A target band gap in crystals of space group P-1

Out of 10 crystals of space group P-1, we want the one with a band gap of 1.514 eV, give or take 0.050 eV. Each candidate gets its own HSE06+D3 run in VASP. Earlier calculations gave the mean nearest-neighbour distance for every candidate. The table lists them.

| candidate | mean nearest-neighbour distance (Å) |
|---|---|
| HgH14C14N2Cl2O | 1.253 |
| CdH14C14N2Cl2O | 1.251 |
| H5SeC9ClO | 1.272 |
| Bi6Te3Se4S2 | 2.857 |
| TeH5C9ClO | 1.284 |
| PTeH2C8F3 | 1.361 |
| H15C14SO | 1.166 |
| PH2C8OF3 | 1.304 |
| PdH12C12N2Cl4 | 1.293 |
| H27SeC17 | 1.130 |

Earlier results for crystals of space group P-1 show a pattern. Those with a larger mean nearest-neighbour distance mostly have a smaller band gap. We use that to pick the next candidate. We start with H5SeC9ClO. Its band gap comes out at 1.913 eV. The value is too high, so we move to a larger mean nearest-neighbour distance. We take PTeH2C8F3 (1.361 Å) and get 1.712 eV. That's above the target. We go for a larger mean nearest-neighbour distance: Bi6Te3Se4S2, with 2.857 Å. Result: 1.537 eV. That is close enough to 1.514 eV. We are done after three runs.